Tuning the volume per atom of NiSe2 (CdI2 type) by share of Ni replaced by Pt

The volume per atom of NiSe2 (CdI2 type) is to be brought to 18.398 Å³, within 0.200 Å³, by choosing the share of Ni replaced by Pt. The calculations use the unnamed code with r2SCAN+rVV10. Calculations can be done at 0, 33.3, 66.7 and 100 % and at no other setting.

The first value, obtained at 66.7 %, is 19.904 Å³. With the value too high and the direction unknown after one run, the next run is at 33.3 %. It yields 18.945 Å³. A straight line through the last two runs reaches the target at about 14 %. The nearest setting available is 0 %, which gives 18.048 Å³. Both 0 % and 33.3 % miss 18.398 Å³, although the target lies between their results and no setting exists between them. The best available choice is 0 %, which gives 18.048 Å³. A linear estimate puts the crossing near 13 %.

For reference, the runs are listed below in the sequence in which they were performed.

| share replaced (%) | volume per atom (Å³) |
|---|---|
| 66.7 | 19.904 |
| 33.3 | 18.945 |
| 0 | 18.048 |